This report covers a search among 8 films that contain magnesium for a band gap of 3.094 eV within 0.100 eV. Each candidate is calculated separately with PBE in VASP 6.6.1.

Earlier calculations give the following values of mean nearest-neighbour distance for the candidates.

```
candidate         crystal structure                    film  mean nearest-neighbour distance (Å)
MgZnCd2Te4(010)                  Cm                  11.5 Å                               2.7360
Mg2ZnCdO4(11-20)               P3m1                   5.0 Å                               1.9588
MgTa2O6(001)               P4_2/mnm                  18.5 Å                               1.9510
BaSr2LaMg4(010)                   –  8 Å, La at the surface                               3.3464
MgTe2(111)                     Pa-3                   8.2 Å                               2.8079
Mg5ZnO6(100)                   C2/m                  12.8 Å                               2.1186
Ca6MgAu(100)                   C2/m                  17.7 Å                               3.0516
Mg5Au(10-10)                    R32                   6.2 Å                               2.7746
```

For films that contain magnesium, earlier results link a larger mean nearest-neighbour distance to a mostly smaller band gap. The next candidate is chosen on that basis.

First candidate: BaSr2LaMg4(010). Calculated band gap: 0.000 eV.

The value falls short of the target. Next is Mg5ZnO6(100), which has a smaller mean nearest-neighbour distance (2.1186 Å). Result: 3.087 eV.

The search ends here with this crystal. Total: two runs.